Crystals that contain selenium: locating a target minimum optical phonon frequency

This entry seeks, among 10 crystals that contain selenium, one with a minimum optical phonon frequency of 46 cm⁻¹, within 1 cm⁻¹. The minimum optical phonon frequency is calculated for one candidate at a time with r2SCAN in GPAW.

The table lists the volume per atom for each candidate, known from earlier calculations.

| candidate | volume per atom (Å³) |
|---|---|
| Mg2AlAgSe4 (I-42m) | 25.5 |
| NaCuSe (P4/nmm) | 18.8 |
| LiSbSe2 (Cm) | 24.3 |
| KInSe2 (P-4m2) | 34.8 |
| Hg3TeSeS (P3m1) | 30.5 |
| Zn3Se2S (I-4m2) | 21.5 |
| ZnCdTeSe (R3m) | 28.5 |
| Hg2TeSe (R3m) | 32.6 |
| Cd2SeS (R3m) | 27.0 |
| MgZn2HgSe4 (Pmm2) | 25.2 |

In earlier results for crystals that contain selenium, crystals whose volume per atom is larger mostly had a lower minimum optical phonon frequency. The search follows this rule within the family. The search opens with ZnCdTeSe, whose minimum optical phonon frequency comes out as 40 cm⁻¹. Since the result falls short of the target, Cd2SeS follows, its volume per atom being smaller at 27.0 Å³. The result is 37 cm⁻¹. The rule of thumb fails for Cd2SeS, whose result moved away from the target. The search continues with this in mind, as volume per atom is not all that matters. With the result too low, LiSbSe2 is chosen for its smaller volume per atom of 24.3 Å³. It returns 25 cm⁻¹. With LiSbSe2, the result moves the wrong way, which shows that volume per atom alone does not decide the outcome. Since the result falls short of the target, NaCuSe follows, its volume per atom being smaller at 18.8 Å³. The result is 46 cm⁻¹. The search ends here, since this crystal meets the target of 46 cm⁻¹.